We look among 12 films with (11-20) faces for one whose ionisation energy is 4.42 eV, to within 0.06 eV. Each candidate is calculated separately with RPBE in SIESTA 5.4.2. The crystal structures were relaxed beforehand with PBEsol, a different method from the one used here. Here is the band gap of each candidate, known from earlier calculations:

```json
[
  {"candidate": "LaMg2TaO6(11-20)", "crystal structure": "R-3", "film": "5.6 Å", "band gap (eV)": 3.69},
  {"candidate": "AlInSbP(11-20)", "crystal structure": "R3m", "film": "8.4 Å", "band gap (eV)": 0.96},
  {"candidate": "MgGeN2(11-20)", "crystal structure": "P3m1", "film": "8.0 Å", "band gap (eV)": 0.84},
  {"candidate": "AlIn3P4(11-20)", "crystal structure": "P3m1", "film": "4.1 Å", "band gap (eV)": 2.14},
  {"candidate": "Si3Sn(11-20)", "crystal structure": "R3m", "film": "8.1 Å, H-capped", "band gap (eV)": 1.26},
  {"candidate": "GeTe(11-20)", "crystal structure": "R3m", "film": "10.4 Å", "band gap (eV)": 0.54},
  {"candidate": "Li2AlAuAs2(11-20)", "crystal structure": "R3m", "film": "8.5 Å", "band gap (eV)": 0.65},
  {"candidate": "Al5AsP2N2(11-20)", "crystal structure": "R3m", "film": "7.1 Å", "band gap (eV)": 1.38},
  {"candidate": "Y2AlInN4(11-20)", "crystal structure": "P3m1", "film": "3.6 Å", "band gap (eV)": 1.77},
  {"candidate": "CdHgTeSe(11-20)", "crystal structure": "R3m", "film": "8.9 Å", "band gap (eV)": 1.17},
  {"candidate": "GaInAs2(11-20)", "crystal structure": "R3m", "film": "4.2 Å", "band gap (eV)": 1.77},
  {"candidate": "Ga4InSb5(11-20)", "crystal structure": "R3m", "film": "8.8 Å", "band gap (eV)": 0.74}
]
```

The choice is guided by earlier results for films with (11-20) faces, in which a larger band gap mostly meant a higher ionisation energy. We start with CdHgTeSe(11-20), which gives 5.21 eV. Too high. So next a crystal with a smaller band gap: GeTe(11-20), whose band gap is 0.54 eV. It gives 4.40 eV. This crystal meets the condition, and the search ends here.